### Matching a desired defect formation energy within bismuth vacancies

Among 12 bismuth vacancies, the one with a defect formation energy of 5.09 eV, within 0.10 eV, was sought. The defect formation energy was calculated for one candidate at a time with MACE-MPA-0+D3(BJ) in MACE 0.3.16. For each candidate, the outward shift of the neighbours is known from previous calculations and is shown in the table below.

```
candidate   crystal structure                                                defect  mean outward shift of neighbours (Å)
Bi2SO2                 I4/mmm                          Bi vacancy, cell of 24 atoms                                   0.1
Bi4Se3                   R-3m  Bi vacancy (next to 3 Bi and 3 Se), cell of 27 atoms                                  -0.2
NaLaBiI                P4/mmm                          Bi vacancy, cell of 31 atoms                                   0.1
Bi6Te5Se                 P3m1            Bi vacancy (site 6 of 6), cell of 35 atoms                                  -0.4
Bi5SbTe5Se               P3m1            Bi vacancy (site 1 of 5), cell of 35 atoms                                  -0.1
Bi3Te2Se                 P3m1            Bi vacancy (site 3 of 6), cell of 35 atoms                                   0.0
InBi4SbTe9                 P1            Bi vacancy (site 4 of 4), cell of 29 atoms                                   0.0
YPtBi            half-Heusler                          Bi vacancy, cell of 23 atoms                                   0.0
BiSbSe3                     –                   Bi vacancy, sheet, cell of 19 atoms                                  -0.1
BiTeI                    P3m1                          Bi vacancy, cell of 26 atoms                                   0.0
BiCl                     C2/m            Bi vacancy (5-fold site), cell of 23 atoms                                   0.0
Bi4Te3Se3                  Pm            Bi vacancy (site 3 of 8), cell of 39 atoms                                   0.1
```

The selection was guided by earlier results for bismuth vacancies, in which a larger outward shift of the neighbours is mostly accompanied by a higher defect formation energy.

For the Bi vacancy in BiTeI, the first candidate, the calculation gave 2.45 eV. As the value fell short of the target, the Bi vacancy in Bi2SO2, whose outward shift of the neighbours is larger at 0.1 Å, was calculated next and gave 5.03 eV. The result matches the target of 5.09 eV, and the search among the crystals was ended.